**Which share of Cs replaced by Rb gives Cs4Au7Sn2 (R-3m) the right volume per atom**

At which share of Cs replaced by Rb does Cs4Au7Sn2 (R-3m) reach a volume per atom of 30.597 Å³, within 0.040 Å³? We answer that by running PBEsol calculations in VASP 6.6.1. We can only run it at 0, 25, 50, 75 and 100 %, so those are the settings to pick from.

Starting at 50 %, we get 30.175 Å³. The value is below the target, but one run doesn't tell us which way to move. At 25 % we get 30.401 Å³.

A straight line through the last two runs hits the target at about 3 %. The nearest setting we can use is 0 %, which gives 30.595 Å³. That lands inside the tolerance around the target of 30.597 Å³, so we stop.